Which pressure brings the minimum direct gap of Ta2O5 (I4/mmm) to 1.568 eV, within 0.010 eV, was established by successive LDA calculations with SIESTA. Calculations are available only at 0, 2.5, 5 and 10 GPa, so the search is confined to these settings.

A first run at 0 GPa produces 1.484 eV. With the first run placed at one end of the range of settings and its result too low, the remaining candidates all lay on one side, and the following run, at 2.5 GPa, gave 1.527 eV. According to a linear estimate from the last two runs, the target lies near 4.9 GPa. At 5 GPa, the nearest setting available, the calculation yields 1.573 eV. This is close enough to the target of 1.568 eV, and the search ended after three runs.